My goal was a mean nearest-neighbour distance of 2.4680 Å for GaAs (wurtzite), within 0.0020 Å, by adjusting the biaxial strain in the (0001) plane. I did the calculations in GPAW at the PBEsol+D3 level. I can't choose the setting freely. The runs can be done at -3, -1.5, 0, +1.5 and +3 % and at no other values.

I began with 0 %, which gave 2.4475 Å. The last result was too low, and since stretching a crystal usually moves its atoms apart, +1.5 % was the sensible next setting. That run gave 2.4632 Å. The direction was right but the step too small, so the next run was at +3 %, which gave 2.4677 Å. Close enough to the target, so I stopped here.